**ZrHfO4 (Pmmn): matching a target band gap by varying the biaxial strain in the (001) plane**

The task was to set the biaxial strain in the (001) plane so that ZrHfO4 (Pmmn) had a band gap of 4.47 eV, within 0.01 eV. Calculations with revTPSS in VASP 6.6.1 answered it. The geometries came from an earlier relaxation with PBEsol. We could run the calculations at -3, -2, -1 and 0 % and at no other settings.

The search began at 0 %, which gave 4.34 eV.

The first run sat at the edge of the available settings, and its value came out too low. That left one side to search. -1 % came next and gave 4.38 eV.

The linear estimate from the last two runs was about -3.2 %. The nearest setting we could use was -3 %. There the value was 4.47 eV.

This was within the tolerance. The search stopped.